Goal: find, among 11 crystals of three elements, a crystal whose elastic constant C12 is 51.1 GPa within 4.0 GPa. Calculations use PET-OMat-S in UPET 0.3.1, one candidate at a time.

From earlier runs, the volume per atom of each candidate is as follows.

```
candidate,volume per atom (Å³)
AlNiAg2 (F-43m),15.1
Ge5Te3Se2 (R-3m),25.3
Fe3Co2Pd (P4/mmm),12.3
YPd3B (Pm-3m),16.1
NiRhPb4 (I422),22.6
Al2FeRh (Heusler),12.6
TiCr3N4 (Pm-3m),9.0
Mn3SO6 (R3),10.5
CoPtGe (half-Heusler),15.2
TaNbCo4 (F-43m),12.6
RuMoN2 (P6_3/mmc),10.0
```

Guiding the choice: in earlier results for crystals of three elements, those with a larger volume per atom mostly had a lower elastic constant C12. A first calculation on RuMoN2 returns 216.2 GPa. With the value too high, Ge5Te3Se2 comes next for its larger volume per atom of 25.3 Å³, and it gives 21.6 GPa. A linear estimate from the last two results places the target near a volume per atom of 23.0 Å³. The closest remaining candidate is NiRhPb4 (22.6 Å³), which gives 53.6 GPa. That matches the target within tolerance, and the search ends with this crystal.